My target is a volume per atom of 21.7 Å³ for AuSbSeS (Amm2), with a tolerance of 0.1 Å³. I vary the pressure and calculate each setting with CHGNet 0.3.0 in the chgnet package. I can only run calculations at the following settings: 0, 0.5, 1 and 2 GPa.

I started at 1 GPa, which gives 22.1 Å³. The value so far was too high. Since pressure lowers the volume per atom, I moved to 2 GPa, on the side this points to, and obtained 21.7 Å³. This meets the target: at 2 GPa the result is 21.7 Å³, after two runs in total.